# Finding the strain along [001] under uniaxial stress at which Ta2O5 (Cm) reaches a set density

At which strain along [001] under uniaxial stress does the density of Ta2O5 (Cm) reach 7.91 g/cm³, within 0.01 g/cm³? PBE calculations in VASP 6.6.1 answer this. Calculations are available only at 0, +1.5, +3 and +4.5 %.

Starting at 0 %, the value is 7.96 g/cm³. So far the result is too high. Because stretching a crystal usually lowers its density, the search moves to +3 %. The result there is 7.84 g/cm³.

By a linear estimate the target lies at about +1.2 %. The run at +1.5 %, the nearest setting, gives 7.90 g/cm³. The result lies close enough to 7.91 g/cm³, within the tolerance, and the search is complete.